## Band gap across crystals that contain selenium

This entry looks for a band gap of 1.4 eV, to within 0.1 eV, among 9 crystals that contain selenium, calculating one candidate at a time with GLLB-SC in GPAW 26.7.0. Relaxation of the structures was done separately, with r2SCAN, ahead of these runs.

Already available for every candidate is the mean atomic mass, listed here.

| candidate | structure | mean atomic mass (u) |
|---|---|---|
| Cd5SnSeS5 | Cm | 76.67 |
| ZrSe2 | Pca2_1 | 83.06 |
| Zn2Cd2TeSe3 | Cm | 90.01 |
| CdPbSeS | P6_3mc | 107.66 |
| MgZn5Se6 | Pmm2 | 68.75 |
| ZnGa2Se4 | I-4 | 74.39 |
| Zn2SeS | Pmn2_1 | 60.45 |
| ZnCdSeS | P3m1 | 72.21 |
| Pb7Te3Se3S | Cm | 150.16 |

Among crystals that contain selenium, a higher mean atomic mass has mostly gone with a smaller band gap in earlier results, so the choice is made with that in mind.

1. First candidate: ZnCdSeS, with a band gap of 1.8 eV.
2. Too high. Next is Zn2Cd2TeSe3, which has a higher mean atomic mass (90.01 u), giving 1.0 eV.
3. A linear estimate from the last two results places the target near a mean atomic mass of 81.11 u. The closest remaining candidate is ZrSe2 (83.06 u), which gives 1.4 eV.

Close enough to 1.4 eV. This crystal is the one, found after three runs.